To locate the biaxial strain in the (001) plane at which TiO2 (I4_1/amd) attains a minimum optical phonon frequency of 42.9 cm⁻¹ within 5.0 cm⁻¹, we performed r2SCAN calculations in the unnamed code at several settings. Within the present set of calculations, the setting can take only the values 0, +1, +2 and +3 %, and values in between are not accessible.

At 0 %, the starting point of the search, the result is 137.7 cm⁻¹. The extreme setting used in the first run produced a value that was too high, which leaves only one side of the range open. The run with +2 % follows and gives 88.7 cm⁻¹. A straight line through the last two runs reaches the target at about +3.9 %. The nearest available setting is +3 %, and there the calculation gives 42.6 cm⁻¹. That is close enough to the target, so the search stops at this point, having taken three runs.